Calculations with PBEsol, run in GPAW 26.7.0, are used to locate the thickness of a film with (100) faces at which the ionisation energy of GeO2 (rutile) comes to 8.415 eV, with a tolerance of 0.020 eV. Calculations are available at 4.4, 8.9, 13.3 and 17.7 Å and at no other settings.

At 4.4 Å, the starting point, the result is 8.612 eV. Too high a value from the first run, made at the end of the available range, leaves only one direction open. The next run therefore uses 13.3 Å and gives 8.303 eV. The runs at 4.4 Å and 13.3 Å fall on either side of the target. Accordingly, the next run is placed at 8.9 Å, and it yields 8.407 eV. That is close enough to the target of 8.415 eV, so no further run is needed.